The goal is the biaxial strain in the (10-10) plane that brings the volume per atom of CdS (P6_3mc) to 26.327 Å³, within 0.020 Å³. We calculate with SevenNet-l3i5 in SevenNet. A run is possible at -0.5, 0, +0.5 and +1 %, and at no setting in between or beyond.

The search begins at 0 %, which gives 26.221 Å³.

The current value is too low, and stretching a crystal usually gives it more volume. The search therefore continues with +1 %, where it finds 26.445 Å³.

A straight line through the last two runs reaches the target at about +0.47 %. The nearest available setting is +0.5 %, which gives 26.334 Å³.

This value falls within the tolerance of the target, so the search ends here after three runs.